The 15 crystals of space group P31m considered here are calculated one at a time with PBEsol in the unnamed code, until one gives a bulk modulus of 81.20 GPa within 6.00 GPa. Earlier calculations give the volume per atom of every candidate, as set out in the following table.

| candidate | volume per atom (Å³) |
|---|---|
| B6SbP5 | 12.42 |
| Hf5NbC3 | 15.58 |
| ZnCd5SeS5 | 24.24 |
| Mg2ZnCd3Te6 | 32.82 |
| Al3GaIn2P6 | 21.91 |
| Zn5CdTe3Se3 | 26.00 |
| ZrTi2Zn3N6 | 10.99 |
| Zn6Te3SeS2 | 23.96 |
| LiAl3Ag2Te6 | 26.11 |
| Mg3ZnCd2Te6 | 32.65 |
| Cd6Te3SeS2 | 29.81 |
| Ta5NbC3 | 13.64 |
| Mg3Zn2CdTe6 | 31.58 |
| AlGa5N6 | 11.22 |
| Mg3ZnCd2Se3S3 | 24.32 |

Among crystals of space group P31m, a larger volume per atom has mostly gone with a lower bulk modulus in earlier results, and the choice is guided by this.

For Zn6Te3SeS2, the first candidate, the bulk modulus comes out at 58.56 GPa. The result falls short of the target. The next candidate is therefore Al3GaIn2P6, whose volume per atom is smaller at 21.91 Å³, and it yields 79.41 GPa. That result is within the tolerance, and this crystal is therefore the one sought.